### Looking for the right band gap among crystals of space group R3m

Here we have 9 crystals of space group R3m, and we want the one whose band gap is 0.7 eV, within 0.1 eV. We'll compute band gap candidate by candidate with LDA in CP2K 2026.2. The structures themselves were relaxed beforehand with PBE. For guidance, this is the known mean atomic mass of each candidate:

| candidate | mean atomic mass (u) |
|---|---|
| Cd2TeSe | 108 |
| Al3InP4 | 40 |
| GaFeAs2O6 | 37 |
| Ga3In4As7 | 85 |
| Al3InSb4 | 85 |
| Si5Sn3 | 62 |
| Al3InAs4 | 62 |
| Al2In3Sb3As2 | 91 |
| Al4GaSb2As3 | 65 |

Earlier results for crystals of space group R3m show that those with a higher mean atomic mass mostly have a smaller band gap. We can use that to guide the choice.

The first candidate is Cd2TeSe, which gives 0.0 eV. Too low. Next is Si5Sn3, whose mean atomic mass is lower at 62 u, and it gives 0.0 eV. This is too low. A crystal with a lower mean atomic mass is next. This is GaFeAs2O6, with a mean atomic mass of 37 u. It gives 0.7 eV. So the search stops here: this crystal is the one, found after three runs.